Finding the thickness of a film with (100) faces that gives WO3 (P4/ncc) the band gap we want

This example shows how to search for the thickness of a film with (100) faces that brings the band gap of WO3 (P4/ncc) to 1.57 eV, within 0.07 eV. Each run is a PBE calculation in SIESTA. The crystal structures used here had already been relaxed with PBEsol, which is a different method. You cannot pick any setting you like, though. A run can be carried out at 5.3, 7.9, 10.5 and 13.2 Å only.

At 5.3 Å, the first run comes out at 2.51 eV.

Our first run sat at one end of the range of settings, and the value it gave was too high. The only way forward is towards the other end, so we try 7.9 Å next and obtain 1.62 eV.

This is near enough to 1.57 eV, so we stop after two runs.